# Search among crystals of space group P4/mmm for a target minimum direct gap

We searched 11 crystals of space group P4/mmm for one with a minimum direct gap of 1.500 eV (within 0.100 eV). Candidates were calculated one after another with PBEsol in the unnamed plane-wave code.

The table below lists the formation energy of each candidate, taken from earlier calculations.

```
candidate,formation energy (eV/atom)
SrHf2PbO6,-2.96
Sr3ZrHf2O9,-3.36
BaTi2SnO6,-2.75
SrTi2PbO6,-2.81
YMg2TaO6,-2.32
LuYAl2O6,-3.23
Mg2HfTiO6,-2.59
Ca2HfTiO6,-3.19
Ba2NbAlO6,-3.00
SrZr2PbO6,-2.90
Ba2TaGaO6,-2.80
```

Earlier results had shown that, for crystals of space group P4/mmm, the formation energy and minimum direct gap mostly move in opposite directions, a higher formation energy going with a smaller minimum direct gap. This informed the choice.

The search began with SrHf2PbO6. Its minimum direct gap was 3.212 eV. This was too high, so a crystal with a higher formation energy came next: Mg2HfTiO6, whose formation energy is -2.59 eV/atom. It gave 1.199 eV. The last two results, on a straight line, pointed to a formation energy of about -2.65 eV/atom. Among those left, BaTi2SnO6 (-2.75 eV/atom) was nearest. Its result was 1.517 eV. The result was within the tolerance, and the search ended with this crystal.